The goal is a maximum zone-centre phonon frequency without LO shift of 158.23 cm⁻¹, within 4.00 cm⁻¹. We test 10 crystals that contain cobalt one by one, using EAM in LAMMPS. For each candidate, the known mean atomic mass is given below.

| candidate | structure | mean atomic mass (u) |
|---|---|---|
| Co3NiPdPt | Pmm2 | 89 |
| CoAg3 | Cmmm | 96 |
| CoPt | WC type | 127 |
| CoAu3 | Cu3Au type | 162 |
| CoCuAg | P2_1/m | 77 |
| CoCu5 | P-3m1 | 63 |
| FeCoNi2 | R-3m | 58 |
| FeCo3Ni3Pd | P-4m2 | 64 |
| CoCuAg2 | Pmm2 | 85 |
| FeCo2Ni4Cu | Pmm2 | 59 |

In earlier results for crystals that contain cobalt, a lower maximum zone-centre phonon frequency without LO shift mostly comes with a higher mean atomic mass. Candidates are chosen with this in mind.

First, CoPt: the maximum zone-centre phonon frequency without LO shift is 269.14 cm⁻¹.

Too high, so a crystal with a higher mean atomic mass is tried: CoAu3, at 162 u, which gives 160.80 cm⁻¹.

This crystal is the one sought, and the search stops.